Which of 11 crystals of space group P-62m that contain arsenic has a formation energy of -0.20 eV/atom, within 0.03 eV/atom? The formation energy is calculated with r2SCAN in VASP, one candidate at a time. For each candidate, the mean nearest-neighbour distance is already available from earlier work. The table lists them.

| candidate | mean nearest-neighbour distance (Å) |
|---|---|
| CuRhAs | 2.49 |
| Ca3Ag3As2P | 2.81 |
| Ta6As5P | 2.58 |
| CaAgAs | 2.83 |
| ZrRuAs | 2.61 |
| Al6Sb5As | 2.73 |
| Mo6As5P | 2.51 |
| MnFeAs | 2.43 |
| CoRhAs | 2.42 |
| Hf3Cu4As2 | 2.52 |
| Pd2As | 2.54 |

The choice is guided by a trend seen earlier for crystals of space group P-62m that contain arsenic. Those with a larger mean nearest-neighbour distance mostly show a lower formation energy.

Candidate 1 is ZrRuAs. The calculation gives -0.95 eV/atom. The result is too low. We move to a crystal with a smaller mean nearest-neighbour distance, MnFeAs (2.43 Å), which gives -0.23 eV/atom. This crystal is the one that was looked for, so the search stops here.